Reaching a chosen mean nearest-neighbour distance in ScSb3Te2Se4 (R3m) by adjusting biaxial strain in the (0001) plane

Calculations with PBE+D3(BJ) in VASP are used to determine the biaxial strain in the (0001) plane at which the mean nearest-neighbour distance of ScSb3Te2Se4 (R3m) comes to 2.857 Å, within a tolerance of 0.001 Å. The settings available for the runs are limited to -1, -0.5, 0, +0.5 and +1 %.

The search opens with a run at 0 %, and the result is 2.853 Å.
The result up to this point is too low. It is known that stretching a crystal usually moves its atoms apart, so the setting has to be shifted accordingly, and with +0.5 % the calculation gives 2.857 Å.
This lies within the tolerance of the target, so the search ends here.